# Finding a target Fermi velocity among crystals that contain zirconium

I look among 10 crystals that contain zirconium for one with a Fermi velocity of 3.737 ×10⁵ m/s, within 0.300 ×10⁵ m/s. Each candidate is calculated separately with MS0 in VASP.

From earlier calculations I already know the volume per atom of every candidate:

```
candidate,structure,volume per atom (Å³)
CaZrPI,R3m,25.872
BaZrPI,R3m,29.584
ZrS,NiAs type,17.683
ZrPbPI,R3m,30.345
ZrO,rock salt,12.007
LuZrN2,R-3m,12.546
YZrN2,R-3m,13.135
ZrS,P4/nmm,18.051
SrZrPI,R3m,27.786
ZrS,zinc blende,23.691
```

I choose the candidates using a trend from earlier results: among crystals that contain zirconium, the Fermi velocity is mostly lower where the volume per atom is larger. The first candidate is ZrPbPI, and its Fermi velocity comes out as 2.464 ×10⁵ m/s. This is too low, so I take a crystal with a smaller volume per atom next: SrZrPI, whose volume per atom is 27.786 Å³. It gives 1.612 ×10⁵ m/s. The rule of thumb fails for SrZrPI, whose result moved away from the target. Clearly volume per atom does not decide everything. I continue. Since the value is too low, I move to ZrS (zinc blende), whose volume per atom is smaller at 23.691 Å³. The result is 3.644 ×10⁵ m/s. It matches the target of 3.737 ×10⁵ m/s within the tolerance, so this is the crystal I was looking for.